To find which of 11 crystals that contain magnesium reaches a volume per atom of 9.769 Å³, to within 0.700 Å³, the candidates go through GAM calculations in VASP one at a time.

The mean atomic masses of all candidates are known from the start:

| candidate | mean atomic mass (u) |
|---|---|
| BaMg2O3 (Immm) | 38.99 |
| Mg4Se3S (P-43m) | 45.77 |
| MgO2 (Pa-3) | 18.77 |
| MgSiP2 (I-42d) | 28.58 |
| SrMg2O3 (Immm) | 30.70 |
| CaMg2S3 (P-3m1) | 30.81 |
| MgHF (P4/nmm) | 14.77 |
| Mg3SbN (Pm-3m) | 41.74 |
| Mg3PN (Pm-3m) | 23.58 |
| MgPbP2 (I-42d) | 73.36 |
| Mg3AsN (Pm-3m) | 32.37 |

Earlier results for crystals that contain magnesium show that those with a higher mean atomic mass mostly have a larger volume per atom. This guides the choice of the next candidate.

We begin with Mg3PN. Its volume per atom comes out as 14.630 Å³.

That is too high, so the next candidate should have a lower mean atomic mass: MgHF, at 14.77 u. It gives 9.940 Å³.

This crystal meets the target, and the search stops here.